We look among 10 crystals with the zinc-blende structure for one with a band gap of 1.55 eV, within 0.07 eV. Each candidate is calculated separately with SCAN in VASP 6.6.1. We did not relax the structures again, since they had already been relaxed with PBEsol.

Below is the mean atomic mass of each candidate, known before the search starts.

| candidate | mean atomic mass (u) |
|---|---|
| InAs | 94.87 |
| BAs | 42.87 |
| WN | 98.92 |
| AlSb | 74.37 |
| InSb | 118.29 |
| CdTe | 120.00 |
| GaN | 41.87 |
| GaP | 50.35 |
| YO | 52.45 |
| PtSe | 137.03 |

For crystals with the zinc-blende structure, earlier results suggest a simple rule: a higher mean atomic mass usually means a smaller band gap. We let this rule steer the search. Starting with YO, we find a band gap of 0.00 eV. As the value falls short of the target, the next candidate is chosen with a lower mean atomic mass. This is GaN (41.87 u), which yields 2.06 eV. Fitting a straight line to the last two results points to a mean atomic mass of about 44.49 u. The nearest candidate left is BAs with 42.87 u, and we find 1.41 eV. So the search finds nothing. Taken together, the results and the search rule say the mean atomic mass of the wanted crystal should lie between 41.87 u and 42.87 u. When we check the candidates still left, none lies in that range. For the record, the best result was 1.41 eV, for BAs.